# Candidate films that contain oxygen for a prescribed electron affinity

Among 9 films that contain oxygen, the aim is to find one with an electron affinity of 3.844 eV, within 0.100 eV. The electron affinity is calculated with PBEsol in VASP, one candidate at a time. For each candidate, earlier calculations provide the band gap. They are summarised below.

```
candidate            crystal structure                    film  band gap (eV)
Sb2PClO(100)                    P4/nmm                   7.8 Å           0.50
Ba2MgSO6(110)                    Fm-3m                  11.0 Å           1.25
ZnSb2O6(001)                  P4_2/mnm                  14.0 Å           0.67
TaVO5(001)                      P2_1/m                  12.4 Å           0.47
SrBiSbO6(11-20)                   P312                   5.4 Å           1.32
Zn5Cd3Hg2O10(11-20)                  –  8 Å, Hg at the surface           1.05
LiGaO2(100)                     Pna2_1                   8.1 Å           1.99
HfCdAs2O8(100)                   I-4m2                  10.3 Å           2.51
GeSnO4(100)                     Pmn2_1                   9.2 Å           0.49
```

Among films that contain oxygen, a larger band gap mostly goes with a smaller value of the electron affinity, according to earlier results. The search uses this relation.

1. For the first candidate, ZnSb2O6(001), the electron affinity is 6.450 eV.
2. Since the result is too high, a candidate with a larger band gap is chosen. LiGaO2(100) has a band gap of 1.99 eV and gives 3.760 eV.

With this result the sought crystal is found. The search is complete.